Which biaxial strain in the (010) plane brings Fe2NiPt (Cmmm) to the wanted density

Here is how I looked for the biaxial strain in the (010) plane that brings the density of Fe2NiPt (Cmmm) to 12.850 g/cm³, within 0.010 g/cm³. All runs used EAM in LAMMPS. Keep in mind that the calculations can only be done at -3, -2, -1 and 0 %.

Starting at -3 %, the calculation gave 13.095 g/cm³. With the current value too high, and given that stretching a crystal usually lowers its density, the sensible next step was -1 %. It produced 12.920 g/cm³. From a linear estimate through the last two runs, the target should be at about -0.2 %. At 0 %, the nearest available setting, the result was 12.853 g/cm³. Since that falls inside the tolerance, no further runs were needed. In total it took three runs.